# The biaxial strain in the (001) plane at which ZnGa2Se4 (I-4) reaches a given minimum direct gap

At which biaxial strain in the (001) plane does the minimum direct gap of ZnGa2Se4 (I-4) reach 1.367 eV, within 0.006 eV? Calculations with PBE in VASP 6.6.1 answer this. We can run the calculation at 0, +1, +2 and +3 % only.

At 0 %, the first run gives 1.380 eV.
The first run sat at an end of the range. Its value was too high. So only the settings on one side are left. We try +2 % next and get 1.302 eV.
The target lies between the results at 0 % and +2 %. So the next run is at +1 %, between them. It gives 1.366 eV.
That is close enough. The search took three runs.
Between the runs, the value would be exactly 1.367 eV at about +0.93 %.

For reference, the table below shows each run in turn.

```
strain (%)	minimum direct gap (eV)
0	1.380
2	1.302
1	1.366
```